# Strain along [100] under uniaxial stress required for a given volume per atom of TaFeO4 (P2_1/c)

Calculations with PBE in VASP determine which strain along [100] under uniaxial stress brings the volume per atom of TaFeO4 (P2_1/c) to 11.338 Å³, within 0.007 Å³. Only the settings -1.2, 0, +1.2 and +2.4 % are accessible to the calculations.

The search starts at 0 %, which gives 11.389 Å³. -1.2 % is chosen next because the value so far is too high and stretching a crystal usually gives it more volume. It gives 11.338 Å³. With this result inside the tolerance of the target, the search is complete.